We search 9 crystals that contain germanium for a minimum direct gap of 2.6 eV, allowing a deviation of 0.1 eV. The calculations, one candidate at a time, use PBEsol in FLEUR MaX-R8.1. Before these calculations, all structures were relaxed with a different method, r2SCAN. Below you find the mean atomic mass of each candidate, taken as known before the search starts.

```
candidate,mean atomic mass (u)
Si5GeSn2 (Cmm2),56.31
ZnGeO3 (R-3),37.20
ZnGa2GeN4 (I-42m),41.69
Si7Ge (Pmm2),33.65
Ge3SnTe4 (C2/m),105.88
Si7Ge (P-43m),33.65
SiGe (wurtzite),50.36
SiGe3 (P-6m2),61.49
TiGeO4 (I-4m2),30.75
```

For crystals that contain germanium, earlier results suggest that a higher mean atomic mass mostly goes with a smaller minimum direct gap. This trend helps us decide which candidate to try next.

As a first candidate we take Si5GeSn2, which gives 0.2 eV.

The result lies below the target. Following the rule of thumb, we pick a crystal whose mean atomic mass is lower, namely TiGeO4 (30.75 u), and obtain 2.6 eV.

TiGeO4 meets the target of 2.6 eV with 2.6 eV, after two runs.